Question: at which strain along [001] under uniaxial stress does the volume per atom of Pb10SeS9 (C2/m) reach 26.103 Å³, within 0.010 Å³? Calculations with PET-OMAD-S in UPET 0.3.1 are used to find out. We can set up runs at 0, +1.5, +3 and +4.5 % and at no other setting.

First run at 0 %: 26.004 Å³.

Stretching a crystal usually gives it more volume. With the value too low, that points to +3 % as the next setting. Result: 26.195 Å³.

A straight line through the last two runs reaches the target at about +1.6 %. The nearest available setting is +1.5 %, which gives 26.104 Å³.

Target reached, and the search ends after three runs.